For Zn5CdSeS5 (P3m1), which biaxial strain in the (10-10) plane gives a minimum direct gap of 1.221 eV within 0.003 eV? Calculations with PBE in VASP 6.6.1 answer this. The run grid is fixed at -1.6, -0.8, 0, +0.8 and +1.6 %. Points between these settings cannot be run.

First run, at 0 %: 1.201 eV.
Below target. We try +0.8 % to learn which way to move. It gives 1.112 eV.
Wrong way. Switching to −1.6 % gives 1.219 eV.
That meets the target. −1.6 % gives 1.219 eV. The search took three runs.